At which biaxial strain in the (001) plane does the strain normal to the plane of NbAg (P4/mmm) come to -4.2 %, within 0.4 %? We settle this by calculations with PBEsol in Quantum ESPRESSO 7.5. Calculations are available only at the following settings: -3, -1.5, +1.5 and +3 %.

The first run, at -3 %, gives 3.2 %. The value so far is too high. Since a crystal that is stretched in a plane usually gets thinner across it, the next setting to try is -1.5 %, which gives 1.7 %.

A straight line through the last two runs reaches the target at about +4.4 %. The nearest available setting is +3 %, which gives -4.1 %. Since this agrees with -4.2 % within the tolerance, the search is complete after three runs.